To identify which of 12 films with (001) faces reaches a density of states near the Fermi level of 0.39 states/eV per atom, within 0.07 states/eV per atom, the candidates are calculated in turn with LDA in GPAW 26.7.0. The candidates are listed below together with their mean nearest-neighbour distance, taken from earlier calculations.

| candidate | crystal structure | film | mean nearest-neighbour distance (Å) |
|---|---|---|---|
| TiSi2(001) | Cmcm | 8.8 Å | 2.447 |
| TiN(001) | rock salt | 10.4 Å | 2.045 |
| Pt(001) | fcc | 11.7 Å | 2.723 |
| Ti2Ag(001) | I4/mmm | 5.9 Å | 2.802 |
| Al(001) | fcc | 4.0 Å | 2.819 |
| Au2W7(001) | – | 14 Å, Au at the surface | 2.714 |
| HfGe2(001) | Cmcm | 3.7 Å | 2.587 |
| RhRu2(001) | C2/c | 8.5 Å | 2.553 |
| MoSiAs(001) | – | 8 Å, As at the surface | 2.595 |
| Ta3Nb2(001) | C2/m | 15.4 Å | 2.732 |
| YSc(001) | – | 10 Å, Sc at the surface | 3.217 |
| AlMoSi(001) | – | 8 Å, Al at the surface | 2.571 |

The choice is guided by earlier results for films with (001) faces, in which those with a larger mean nearest-neighbour distance mostly have a higher density of states near the Fermi level. The search starts with AlMoSi(001), giving 0.73 states/eV per atom. Since the target has been exceeded, TiSi2(001) is chosen for its smaller mean nearest-neighbour distance of 2.447 Å, and it gives 0.34 states/eV per atom. This crystal is therefore the one sought, and the search is ended.